Using GPAW with PBEsol, we search for the biaxial strain in its plane at which the film height of TiF3 (single layer) comes to 2.05 Å within 0.01 Å. The calculations are limited to a fixed set of settings, namely -2, -1, 0, +1 and +2 %.

The first run, at +1 %, gives 2.07 Å.

Since the result is too high and the direction is not yet known, a second run at 0 % is needed. It yields 2.09 Å.

A straight line through the last two runs reaches the target at about +2.0 %. The nearest available setting is +2 %, which gives 2.05 Å.

That is within the tolerance, so the search stops here.